This record covers a search among 8 crystals of space group Cm that contain phosphorus for a band gap of 1.721 eV within 0.030 eV. The band gap of each candidate was calculated individually, using r2SCAN+D3(BJ)-ATM in the unnamed code.

Previously calculated formation energies of the candidates are listed below.

| candidate | formation energy (eV/atom) |
|---|---|
| In6Sb2As3P | -0.085 |
| Ga7AsP6 | -0.509 |
| B6PN5 | -0.837 |
| In7AsP6 | -0.366 |
| AlGaIn2AsP3 | -0.465 |
| AlGa3As2P2 | -0.528 |
| Al7AsP6 | -0.712 |
| AlIn5As2P4 | -0.416 |

Among crystals of space group Cm that contain phosphorus, earlier data showed formation energy and band gap mostly moving in opposite directions: a higher formation energy usually meant a smaller band gap. Candidates were picked accordingly. The search started with AlGaIn2AsP3, which gave 1.344 eV. Too low. The next candidate, AlGa3As2P2, had a lower formation energy (-0.528 eV/atom) and gave 1.715 eV. The result met the target of 1.721 eV within the tolerance, so this was the crystal being sought.